What we want is the share of N replaced by S at which Ta3NbN4 (Cmm2) has a lattice parameter c of 5.2616 Å, give or take 0.0090 Å. To find it, we run PET-MAD-S 1.6+D3(BJ) calculations in UPET. Our options for the calculation are 0, 6.25, 12.5 and 25 %. Any answer has to be one of these.

The first run, at 6.25 %, gives 5.1248 Å.

Too low, then. With a single point there's no telling which direction helps, so we try 25 % and get 5.2676 Å.

Close enough to 5.2616 Å, and the search ends after two runs.

To get exactly 5.2616 Å, interpolation between the runs suggests about 24.21 %.